### Matching a required net spin moment per atom of Co2NiIr (P4/mmm) through the pressure

I wanted to know at which pressure the net spin moment per atom of Co2NiIr (P4/mmm) would come to 0.847 μB, within 0.007 μB. This was worked out with WC calculations in FLEUR. All crystals had first been relaxed with PBE, and these structures were then used for the calculations. Runs were possible only at the settings 0, 4, 8, 12 and 16 GPa, so the calculations were limited to these values.

The search began at 0 GPa, with a result of 0.991 μB. Since the first run had been at the end of the available settings and its value was too high, the remaining candidates all lay on one side. Running 4 GPa next gave 0.964 μB. The change went the right way but fell short of the target, so I went further, to 8 GPa. It gave 0.933 μB. From a straight line through the two most recent runs, the target lay at about 19.1 GPa. The next run was made at 16 GPa, the nearest available setting, and gave 0.848 μB. Since this lay within the tolerance, no further runs were needed, and four runs had been made in total.